## Share of Ta replaced by Ti needed to reach a target density in Ta3Si4Ge2 (C222)

For Ta3Si4Ge2 (C222), the question is which share of Ta replaced by Ti gives a density of 9.750 g/cm³, within 0.200 g/cm³. Calculations with SevenNet-l3i5, run in SevenNet 0.13.0, are used to answer it. Calculations are available only at the following settings: 0, 33.3, 66.7 and 100 %.

The search starts at 100 %, and the value there is 5.016 g/cm³. Run one used an extreme setting and fell short of the target. With only one direction left to try, 66.7 % came next and gave 6.572 g/cm³. The value came closer to the target but did not reach it, so the next run is at 0 %, further along. The result is 9.623 g/cm³. This is close enough to 9.750 g/cm³ to stop, after three runs in total.